**Finding a crystal with a given minimum direct gap among films that contain zirconium**

Here it is shown how one of 11 films that contain zirconium can be found with a minimum direct gap within 0.090 eV of 2.410 eV. Each calculation is made with PBEsol in Quantum ESPRESSO and covers a single candidate. The mean nearest-neighbour distance of each candidate is known from earlier calculations and is listed in the following table.

| candidate | crystal structure | film | mean nearest-neighbour distance (Å) |
|---|---|---|---|
| ZrCu2WO6(11-20) | R-3 | 5.2 Å | 1.859 |
| ZrSO(001) | P2_13 | 5.7 Å | 2.112 |
| BaZrS3(100) | Pnma | 7.1 Å | 2.551 |
| Ba2ZrO4(001) | I4/mmm | 6.7 Å | 2.308 |
| ZrSiO4(100) | I-4m2 | 3.7 Å | 1.764 |
| BaSrZrTiO6(100) | I-4 | 11.4 Å | 2.058 |
| ZrO2(100) | P4_2/nmc | 10.8 Å | 2.026 |
| ZrTiPb2O6(010) | Amm2 | 16.0 Å | 2.029 |
| ZrHfSe4(100) | I-4m2 | 5.3 Å | 2.528 |
| ZrTiO4(010) | P2/c | 11.0 Å | 1.911 |
| ZrS2(001) | P2_1/c | 9.3 Å | 2.449 |

The choice of candidates can be guided by earlier results for films that contain zirconium. In those, the minimum direct gap was mostly smaller when the mean nearest-neighbour distance was larger.

1. The calculation is first made for ZrS2(001), giving 1.198 eV.
2. A smaller mean nearest-neighbour distance should bring the value up, so ZrSO(001) is chosen, with 2.112 Å. Its result is 2.425 eV.

The target, 2.410 eV, is met within the tolerance, so the search ends with this crystal after two runs.